Problem: at which biaxial strain in the (0001) plane does the volume per atom of MgGeN2 (P3m1) reach 11.773 Å³, to within 0.020 Å³? This is answered by calculations with MACE-MPA-0+D3(BJ) in MACE 0.3.16. The available settings are -2.25, -1.5, -0.75 and 0 %. Runs cannot be performed anywhere else.

A first calculation at 0 % yields 12.182 Å³. The current result is too high. Given that stretching a crystal usually gives it more volume, -1.5 % is the sensible next choice, and it yields 11.913 Å³.

Linearly, the target would lie at about -2.28 %. The closest setting available is -2.25 %. It gives 11.776 Å³. This falls within the tolerance, which ends the search.